**Selection of a crystal from crystals of three elements by its band gap**

A band gap of 1.40 eV, with a tolerance of 0.10 eV, is to be found among 15 crystals of three elements. Each candidate is calculated separately with HSE06@PBE in GPAW. Geometries were taken from a previous relaxation with rev-vdW-DF2. The following table lists the mean atomic mass of the candidates, which is known beforehand.

| candidate | mean atomic mass (u) |
|---|---|
| CdPbTe2 (Pmn2_1) | 143.7 |
| SnSO4 (Pnma) | 35.8 |
| Mo2TeS3 (Pmn2_1) | 69.3 |
| Pb2Bi2Se5 (P-3m1) | 136.4 |
| Y2Ge2O5 (P-3m1) | 44.8 |
| Tl2NCl (Pmn2_1) | 114.6 |
| Zn3CS (R32) | 48.0 |
| AlBN2 (C2/m) | 16.5 |
| PbBrF (P4/nmm) | 102.0 |
| MgSnO2 (P4/nmm) | 43.8 |
| HfSnO3 (R-3) | 69.0 |
| WTeSe (P3m1) | 130.1 |
| Mo2Te3S (Cm) | 101.1 |
| ZnGeO2 (P4/nmm) | 42.5 |
| ZnSiF6 (P4/mmm) | 25.9 |

Earlier results for crystals of three elements indicate that those with a higher mean atomic mass mostly have a smaller band gap, and the choice was guided by this.

1. A first calculation for AlBN2 yields 4.29 eV.
2. This is too high, so a crystal with a higher mean atomic mass is taken next: PbBrF, with a mean atomic mass of 102.0 u. It gives 3.45 eV.
3. The value is too high. A candidate with a higher mean atomic mass, CdPbTe2 at 143.7 u, was calculated next and yields 1.14 eV.
4. From a straight line through the two most recent results, a mean atomic mass of about 139.0 u is expected to meet the target. Pb2Bi2Se5, with 136.4 u, is nearest among those left and yields 0.79 eV.
5. The result for Pb2Bi2Se5 moved away from the target, against the rule of thumb, so mean atomic mass is evidently not all that matters. The search is continued. To bring the result up, Tl2NCl was tried, having a lower mean atomic mass of 114.6 u. It gives 1.35 eV.

This crystal is thus the one that was sought, found after five runs.